We search 13 crystals of space group C222 for a volume per atom of 11.582 Å³, with a tolerance of 0.500 Å³, calculating one candidate at a time with PBE in GPAW.

The following table gives the known mean atomic mass for each candidate.

| candidate | mean atomic mass (u) |
|---|---|
| ZrV2Si6 | 40 |
| Ta2NbGe6 | 99 |
| WMo2Si6 | 60 |
| TaNb2Si6 | 59 |
| GaAlAs2 | 62 |
| ScHfV2Al4Sb4 | 77 |
| Ga3InGe2S8 | 52 |
| Hf3TaSi8 | 78 |
| V2O | 39 |
| Si4Ge6SnPb | 73 |
| Ta2NbSi6 | 69 |
| GeC2O6 | 21 |
| Cr2MoGe6 | 71 |

In earlier results for crystals of space group C222, crystals with a higher mean atomic mass have usually had a larger volume per atom. The search makes use of this trend. Our first candidate, Ta2NbGe6, gives 16.395 Å³. The value lies above the target, and the next choice is therefore Hf3TaSi8, with a lower mean atomic mass of 78 u. Its result is 15.829 Å³. Too high. A lower mean atomic mass should help, so TaNb2Si6 is next, with a mean atomic mass of 59 u. It gives 14.723 Å³. The result is above the target, so we move to a crystal with a lower mean atomic mass. We choose ZrV2Si6 (40 u), which gives 14.176 Å³. Since the value is too high, we try GeC2O6, whose mean atomic mass is lower at 21 u. The result is 10.779 Å³. Since the value is too low, we try V2O, whose mean atomic mass is higher at 39 u. The result is 11.312 Å³. That is within the tolerance, so the search ends here after six runs.